Question for this entry: at which biaxial strain in the (0001) plane does the minimum direct gap of In4Se3S (R3m) come to 0.61 eV (within 0.02 eV)? I answer it with PBE+D3(BJ) runs in CP2K. My runs have to be done at one of -2.4, -1.6, -0.8 and 0 %.

First setting tried: 0 %. Result: 0.17 eV. My starting point was already at the end of the range, and the result there was too low. That leaves only one direction to go, so the next run was −0.8 %, which gave 0.32 eV. By a straight line through the last two results, the target lies at about −2.35 %. I ran the nearest setting, −2.4 %, and got 0.61 eV. That matches 0.61 eV within tolerance. Done.